The aim was to find the pressure at which the band gap of LaScO3 (P3m1) reached 4.06 eV, within 0.01 eV. Calculations with r2SCAN in GPAW were used. The calculations used structures relaxed beforehand with PBEsol. Runs were possible only at 0, 3, 6 and 12 GPa.

At 0 GPa, the first run gave 4.00 eV. The search opened at an extreme setting. The value there was under the target, so the next run moved inward to 6 GPa, which yielded 4.10 eV.

A straight line through the last two runs reached the target at about 3.6 GPa. The nearest available setting, 3 GPa, gave 4.06 eV. As this lay within the tolerance, the search stopped here, having used three runs.